Target: a strain normal to the plane of 0.40 % for C (diamond), within 0.04 %. To get there, the biaxial strain in the (001) plane is changed and each run is calculated in GPAW with PBEsol. We can set up runs at -1.6, -0.8, +0.8 and +1.6 % and at no other setting.

Run 1, at -0.8 %, yields 0.21 %.

So far the value is too low. Known from physics: a crystal that is stretched in a plane usually gets thinner across it. Next run uses -1.6 % and gives 0.43 %.

That is within the tolerance of the target, so the search stops here.